Setting the lattice parameter a of Si (diamond) by varying the share of Si replaced by Ge

For Si (diamond), we look for the share of Si replaced by Ge that brings the lattice parameter a to 5.539 Å, within 0.020 Å. The runs are done with PBE in CP2K 2026.2. Runs can only be done at 0, 25, 62.5, 87.5 and 100 %. Nothing in between is available.

Starting at 62.5 %, the calculation returns 5.652 Å. The first value lies above the target. Which way to move is not yet known, so a second run follows at 0 %, with 5.464 Å. Joining the last two results by a straight line gives about 25 % for the target. At 25 %, the nearest setting, the result is 5.535 Å. This lies within the tolerance, and the search ends.